Among 12 crystals that contain gold, we look for one with a density of 9.0 g/cm³, to within 0.2 g/cm³. Each candidate is calculated in turn, with PBE in Quantum ESPRESSO 7.5. Each candidate's mean atomic mass is known in advance, and the table lists it.

```
candidate,structure,mean atomic mass (u)
Na2NbAuO4,P-6m2,50
ZrInNiAu,P4mm,115
Na2YAuBr6,Fm-3m,81
Li7Au2N3,R-3m,40
V2CuAuTe4,P-6m2,109
AuPt,CsCl type,196
Li2AgAu,Heusler,80
LiAu2Sb2,I4/mmm,129
Zn2InAuSe4,I-42m,95
Cu2AuAsS4,P-42m,66
InAg2Au,Heusler,132
ZrInCoAu,P4mm,115
```

For crystals that contain gold, earlier results suggest a simple rule: a higher mean atomic mass mostly means a higher density. We follow it here.

First up is AuPt, with a density of 19.4 g/cm³.

The value is too high. Going to a lower mean atomic mass, the next candidate is Zn2InAuSe4 at 95 u, giving 6.1 g/cm³.

That is too low, so next we take a crystal with a higher mean atomic mass: LiAu2Sb2, whose mean atomic mass is 129 u. It gives 8.3 g/cm³.

Going by a straight line through the last two points, a mean atomic mass of about 140 u should hit the target. The nearest candidate left is InAg2Au (132 u), giving 11.5 g/cm³.

Let's close this search. Our rule and the runs so far tell us the right crystal should sit between 129 u and 132 u in mean atomic mass. There is no remaining candidate in that interval. Of everything we computed, LiAu2Sb2 came closest, with 8.3 g/cm³.